Among 15 crystals that contain sodium, the aim is a band gap of 1.35 eV within 0.10 eV. Candidates are calculated one after another with AM05 in Quantum ESPRESSO. Before these calculations, all structures had been relaxed with r2SCAN.

The following table lists the known mean atomic mass of every candidate.

\begin{tabular}{lr}
\hline
candidate & mean atomic mass (u) \\
\hline
NaCu4S4 (P-3m1) & 45 \\
NaBiO3 (R-3) & 56 \\
NaSn2As2 (R-3m) & 82 \\
NaCu4Se3S (P3m1) & 61 \\
NaCu4Se4 (P-3m1) & 66 \\
K2NaTaNb2O9 (Pm) & 41 \\
NaHfTiBiO6 (F-43m) & 55 \\
NaLaHfTiO6 (F-43m) & 48 \\
NaAuRe2O8 (I-4) & 60 \\
Na3BN2 (P2\_1/c) & 18 \\
NaCu4Se2S2 (P3m1) & 55 \\
NaCNO (R3m) & 16 \\
NaGaTeSe (P4mm) & 75 \\
NaNbO3 (Amm2) & 33 \\
NaAgO (half-Heusler) & 49 \\
\hline
\end{tabular}

For crystals that contain sodium, earlier results point to a trend: a higher mean atomic mass mostly comes with a smaller band gap. The choice of candidates follows it.

The search begins with NaAuRe2O8, which gives 1.24 eV. With the value below the target, NaBiO3 is tried next for its lower mean atomic mass of 56 u. The result is 1.28 eV. That is close enough to 1.35 eV, so the search stops after two runs.